In this example we search for a value of the biaxial strain in the (0001) plane. At that value, the band gap of LaYScAlO6 (R3) should be 4.32 eV, give or take 0.03 eV. We use LDA in Quantum ESPRESSO for every run. Before these calculations, the structures were relaxed. The method used for that step was PBEsol. Keep in mind that only a few settings are available. They are -0.8, 0, +0.8 and +1.6 %.

The first run is at 0 %. It gives 4.49 eV. The result is above the target. We do not yet know the direction to move. We try +1.6 % and get 4.15 eV. A linear estimate from the last two runs points to about +0.80 %. We cannot use that exact value. The closest setting is +0.8 %, and it gives 4.32 eV. We have hit the target within the tolerance. The search is over.